### Which of the crystals of space group F-43m reaches the wanted band gap?

The goal is a band gap of 1.3 eV, within 0.2 eV, among 12 crystals of space group F-43m. We calculate candidates one by one with mBJ in VASP 6.6.1. We relax the crystal structures with PBEsol before these calculations. The table lists the mean atomic mass of each candidate, which is already known.

| candidate | mean atomic mass (u) |
|---|---|
| SnSiO4 | 35.1 |
| MgZnAl4O8 | 23.3 |
| Li2CuSb | 49.8 |
| HfSiO4 | 45.1 |
| MgAl4HgO8 | 32.9 |
| TiNi4SnO8 | 37.8 |
| SiGeO4 | 27.5 |
| CsRbSnI6 | 122.1 |
| MgZnFeH6 | 16.8 |
| ZnGa4CdO8 | 41.8 |
| TiNi4SiO8 | 31.3 |
| Lu4MgHgS8 | 84.4 |

For crystals of space group F-43m, earlier results link a higher mean atomic mass to a smaller band gap in most cases, and we pick candidates accordingly. For ZnGa4CdO8, the first candidate, we get 4.1 eV. We need a lower result, so we take Lu4MgHgS8, with a higher mean atomic mass of 84.4 u. The calculation gives 2.1 eV. Since the value is too high, we try CsRbSnI6, which has a higher mean atomic mass (122.1 u). It gives 0.6 eV. After three runs, no remaining candidate has a mean atomic mass between 84.4 u and 122.1 u, which is where the results and the search rule put the wanted crystal. The closest result comes from CsRbSnI6, with 0.6 eV.